Calculations in GPAW with HSE06@PBE give the band gap of one candidate at a time. The search covers 10 crystals that contain germanium. The target is 1.054 eV, within 0.100 eV. All structures come from an earlier relaxation with rev-vdW-DF2.

The mean atomic mass of each candidate is already known:

```
candidate,mean atomic mass (u)
Ge4SeS3 (R3m),58.21
GaGe2BiS5 (P3m1),64.92
ZnGeO2 (Cm),42.50
GeSnO2 (Pnma),55.83
GeF2 (Pnma),36.88
GeSnPCl (Pmn2_1),64.44
SrGeS3 (R3m),51.29
Ge3PbSe2S2 (Imm2),80.89
Ge3PbTeSe2S (Pm),92.84
Ge2SeS (P2_1/c),64.07
```

A rule from earlier results applies to crystals that contain germanium. Those with a higher mean atomic mass mostly have a smaller band gap. So the mean atomic mass guides the choice.

The search begins with ZnGeO2. It gives 2.927 eV. The value is above the target. Next is GaGe2BiS5, with a higher mean atomic mass of 64.92 u. It gives 0.743 eV. Draw a straight line through the last two results. It reaches the target near a mean atomic mass of 61.73 u. The closest remaining candidate is Ge2SeS (64.07 u), which gives 1.399 eV. Too high. We move to a higher mean atomic mass and pick GeSnPCl (64.44 u). The result is 1.333 eV. Summary of the search: four runs in total, and no crystal found. Judging by the results and the guiding rule, the wanted mean atomic mass lies between 64.44 u and 64.92 u. No untried candidate has a value in this interval. Nearest was GeSnPCl, with 1.333 eV.